Among 12 crystals that contain bismuth, which one reaches a volume per atom of 14.07 Å³, within 0.80 Å³? Calculations with PBE in VASP go through them one at a time. Each candidate's mean atomic mass is already available. Here they are.

| candidate | structure | mean atomic mass (u) |
|---|---|---|
| Zr5Bi3P | P6_3/mcm | 124 |
| TaBiO4 | I4_1/a | 76 |
| Li3Bi | Fm-3m | 57 |
| LiZrHfBiO6 | I-4 | 58 |
| Li2BiAsO6 | R3 | 39 |
| LaFe2BiO6 | R3 | 56 |
| Hf10NiBi5 | I422 | 181 |
| CaFe6Bi2 | P3m1 | 88 |
| Sc6AlBiN8 | Pmm2 | 39 |
| BiSbTe2Se | Imm2 | 133 |
| GaNi3Bi | P-6m2 | 91 |
| AlGaBi2 | P-4m2 | 129 |

Previous results for crystals that contain bismuth point to a simple pattern. Where the mean atomic mass is higher, the volume per atom is mostly larger as well, and the search follows that.

First up is Zr5Bi3P, which gives 22.49 Å³. Too high, so the next pick has a lower mean atomic mass. That is TaBiO4, at 76 u, and it comes out at 13.81 Å³. This is the crystal we were looking for, found after two runs.